Which pressure gives ScAl3N4 (P3m1) a lattice parameter a of 3.18 Å, within 0.01 Å? We find out by calculation with PET-OMAD-S in UPET. Runs are available only at 0, 4, 8 and 16 GPa.

The search starts at 0 GPa, which gives 3.20 Å.

At this point the value is too high. A known fact helps here: pressure usually shortens the lattice parameters. It points the search toward 4 GPa. The value for 4 GPa is 3.18 Å.

This falls within the tolerance. No further runs are needed.